**Tuning the band gap of KCl (rock salt) by pressure**

Calculations with GLLB-SC in GPAW are used to find the pressure at which the band gap of KCl (rock salt) comes to 10.01 eV, to within 0.02 eV. The crystal structures had been relaxed with r2SCAN beforehand. Calculations are available only at 0, 1, 2, 3 and 4 GPa.

The search begins at 0 GPa, where the result is 9.90 eV. A value that is too low at the very edge of the range leaves only one direction open. Accordingly, 1 GPa is tried next, with a result of 10.00 eV. The value is thus close enough to the target of 10.01 eV, and the search concludes.